## Search for the strain along [001] under uniaxial stress that gives C (diamond) a target band gap

The question is at which strain along [001] under uniaxial stress the band gap of C (diamond) reaches 7.5 eV, within 0.1 eV. Calculations with non-SCC DFTB in DFTB+ 25.1 answer it. No runs can be made at settings other than 0, +1.5, +3 and +4.5 %.

The search starts at 0 %. The result is 7.8 eV. Step one took the extreme setting. The value came out too high. This leaves settings on a single side. +3 % is chosen next. The result is 7.2 eV. A linear estimate from the last two runs gives about +1.5 %. The closest setting available is +1.5 %. The run there gives 7.5 eV. The target of 7.5 eV is met within the tolerance. The search stops here.